Finding a wanted band gap among crystals that contain aluminium

Which of 11 crystals that contain aluminium has a band gap of 3.161 eV, within 0.200 eV? To answer this, the band gap is computed with HSEsol, using VASP, for one candidate at a time. Before these calculations, the structures had been relaxed with r2SCAN.

For all candidates, the mean atomic mass is available in advance, as shown below.

```
candidate           mean atomic mass (u)
AlInBN3 (P3m1)                      32.4
LaLuAl2O6 (P-3m1)                   46.4
AlInB2N4 (P-4m2)                    27.4
AlIn3N4 (P-43m)                     53.4
AlPt3 (Cu3Au type)                 153.1
AlIn2Sb3 (P3m1)                    103.7
Al2Ga3InSb6 (P3m1)                  92.4
La2ScAlO6 (Fm-3m)                   44.6
Al2Ga3InAs6 (P3m1)                  69.0
AlGaInBiSb4 (I-4)                  113.4
ScAl2InN4 (P4mm)                    33.7
```

The choice is guided by earlier results for crystals that contain aluminium, in which a higher mean atomic mass was mostly accompanied by a smaller band gap.

1. The first candidate is AlInBN3, whose band gap comes out as 2.222 eV.
2. Because the last result is too low, the search moves to a crystal with a lower mean atomic mass, namely AlInB2N4 (27.4 u). The result is 3.116 eV.

That result is within the tolerance, so this is the crystal that was sought.